## Finding the share of Cr replaced by Mo at which Cr (bcc) reaches the wanted volume per atom

I wanted to find the share of Cr replaced by Mo at which Cr (bcc) has a volume per atom of 11.72 Å³ (tolerance 0.20 Å³), so I ran VASP with LAK at several settings. Of all the settings, only 0, 25, 50 and 75 % are open to me for runs.

I started at 25 % and got 12.96 Å³. Since the value was too high and one run says nothing about the direction, I checked 0 % too and found 11.74 Å³. That falls within the tolerance, so I did not need further runs. It took two runs in all.